The Fermi velocity across crystals of two elements: locating a target value

Sequential BLYP calculations in Quantum ESPRESSO are used to identify, among 9 crystals of two elements, a crystal with a Fermi velocity of 3.41 ×10⁵ m/s within 0.20 ×10⁵ m/s. The calculations used structures relaxed at the PBEsol level. The candidates and their known mean atomic mass:

| candidate | structure | mean atomic mass (u) |
|---|---|---|
| Fe2Pd | I4/mmm | 73 |
| InAg | P-3m1 | 111 |
| MnNi | CsCl type | 57 |
| CoRu | CsCl type | 80 |
| WMo3 | P2/m | 118 |
| Co3Cu | P-6m2 | 60 |
| TaW2 | Fmmm | 183 |
| Pb3C | P-4m2 | 158 |
| NbW3 | P4/mmm | 161 |

Earlier results for crystals of two elements show that a higher mean atomic mass mostly accompanies a higher Fermi velocity. This trend guides the choice of candidates.

The search starts with WMo3: 6.88 ×10⁵ m/s.

Since the result is too high, the next candidate has a lower mean atomic mass. MnNi, with 57 u, gives 3.35 ×10⁵ m/s.

As this result lies within tolerance of the target value, this crystal is the one sought.